To pin down the strain along [111] under uniaxial stress at which ZnTe (zinc blende) had a density of 5.77 g/cm³, within 0.01 g/cm³, a series of PBEsol runs was made in the unnamed code. Only a fixed set of settings was available for the simulations: -1.6, -0.8, 0, +0.8 and +1.6 %.

The search began at 0 %, which gave 5.74 g/cm³.

With the current value too low, the search drew on a basic fact: stretching a crystal usually lowers its density. Following it, the next run was made at -0.8 % and gave 5.77 g/cm³. With that, the target of 5.77 g/cm³ was met, and the search stopped.